The question addressed here is what strain along [001] under uniaxial stress gives Al5Sb2As2P (Cm) a minimum direct gap of 1.35 eV, within 0.01 eV. It is answered by a sequence of r2SCAN calculations in the unnamed code. The structural parameters on which these values rest were obtained in an earlier relaxation with PBE. Calculations are available only at the following settings: -2.4, -1.2, 0, +1.2 and +2.4 %.

The initial setting is 0 %, and the corresponding result is 1.45 eV. Being too high, this value calls for a second run, since the direction cannot be inferred from one point. At −1.2 % the result is 1.47 eV. As the last step increased the distance from the target, the direction is reversed and a run at +1.2 % follows. It yields 1.40 eV. From the last two runs, a linear estimate puts the target at about +2.9 %. Of the settings available, +2.4 % lies closest, and there the result is 1.35 eV. The deviation from the target is within the tolerance, and the search stops here.

For reference, all runs are summarised below in chronological order.

| strain (%) | minimum direct gap (eV) |
|---|---|
| 0 | 1.45 |
| −1.2 | 1.47 |
| 1.2 | 1.40 |
| 2.4 | 1.35 |